### Which of the films that contain bismuth has the wanted electron affinity?

This search looks among 11 films that contain bismuth for an electron affinity of 4.56 eV within 0.09 eV. Candidates are taken one by one, and each is calculated with PBEsol in Quantum ESPRESSO.

From earlier calculations we already know the mean nearest-neighbour distance of every candidate, as the following table shows.

```
candidate        crystal structure    film  mean nearest-neighbour distance (Å)
SrMg2Bi2(11-20)              P-3m1   9.6 Å                                 2.98
BaBiBrO2(100)                 I4mm   6.1 Å                                 2.42
Rb5Sr2Bi3(100)              I4/mmm  11.7 Å                                 3.55
Ba2TaBiO6(010)                C2/m  12.1 Å                                 2.13
BiVO4(001)                  I4_1/a   5.8 Å                                 1.81
Bi2TeO2(101)                I4/mmm   7.6 Å                                 2.36
Na3Bi(0001)               P6_3/mmc   9.6 Å                                 3.14
AuBiO3(010)                   Ama2  13.2 Å                                 2.03
GaInBi2(11-20)                P3m1   4.6 Å                                 2.75
AgBiO2(010)                   C2/m   7.1 Å                                 2.06
Sr2Bi(100)                  I4/mmm   5.0 Å                                 3.31
```

Among films that contain bismuth, a larger mean nearest-neighbour distance has mostly gone with a smaller electron affinity in earlier results. This guides which candidate to try next.

BaBiBrO2(100) is the first candidate. Its result is 3.18 eV. The result lies below the target, so we pick BiVO4(001), whose mean nearest-neighbour distance of 1.81 Å is smaller. Its result is 4.61 eV. This matches the target of 4.56 eV within the tolerance, so this crystal is the one we were looking for, found after two runs.